We seek the share of Sn replaced by Ge at which SiSn (zinc blende) has a shear modulus of 46.7 GPa, to within 1.0 GPa, and we use r2SCAN in VASP to find it. The setting must come from the list 0, 25, 50, 75 and 100 %, as these are the only values at which a run is possible.

At 50 %, the starting point, the calculation yields 50.8 GPa. We are above the target but cannot yet tell which way to move, so we calculate at 100 % as well. This gives 64.4 GPa.

From a linear estimate through the last two points, the target lies at about 35 %. At 25 %, the closest available setting, the calculation gives 46.0 GPa. This meets the target 46.7 GPa within the tolerance and ends the search after three runs.